Control of mean nearest-neighbour distance in LuS (rock salt) by share of S replaced by Se

Using PET-MAD-S 1.6 in UPET, runs at several settings of the share of S replaced by Se are made until the mean nearest-neighbour distance of LuS (rock salt) lies within 0.006 Å of 2.746 Å. The available settings are limited to 0, 25, 50, 75 and 100 %.

The search begins at 75 %, with a result of 2.780 Å. This exceeds the target. A second run at 25 % is needed to find the direction, and it gives 2.717 Å. A straight line through the last two runs reaches the target at about 48 %. The nearest available setting is 50 %, which gives 2.748 Å. This meets the target of 2.746 Å within the tolerance, and no further runs are needed.